Finding the biaxial strain in the (001) plane that gives Cu3Pd (Cu3Au type) the wanted density

This page tracks a search: what biaxial strain in the (001) plane brings the density of Cu3Pd (Cu3Au type) to 10.25 g/cm³, to within 0.02 g/cm³? The calculations use PET-MAD-S 1.6 in UPET 0.3.1. Only -4.5, -3, -1.5 and 0 % are available as settings for the runs.

At 0 %, the first calculation yields 9.98 g/cm³.

With the value too low, we turn to −1.5 %, because stretching a crystal usually lowers its density. This run gives 10.09 g/cm³.

From the last two runs, a linear estimate gives about −3.7 %. The nearest setting we can use is −3 %, and it gives 10.25 g/cm³.

With this result inside the tolerance, the search is complete.